In this search, the setting that changes is the strain along [100] under uniaxial stress, and the goal is a volume per atom of 15.124 Å³ for Pd4Si3Ge (Pm), within 0.009 Å³. All runs use MACE-MPA-0 in MACE 0.3.16. Only the following settings can be computed: -1, 0, +1 and +2 %.

We begin at 0 %, which gives 15.101 Å³. The value so far is too low. Since stretching a crystal usually gives it more volume, the next setting to try is +2 %, on the side this points to. It gives 15.188 Å³. The target lies between the results at 0 % and +2 %, so the next run is at +1 %, between the two. It gives 15.144 Å³. Here the search comes up empty. The results for 0 % and +1 % lie on either side of 15.124 Å³, and there is no setting between them to try. Neither is within the tolerance, though +1 % is the closer one, with 15.144 Å³. Joining the two results with a straight line gives an estimate of about +0.5 %.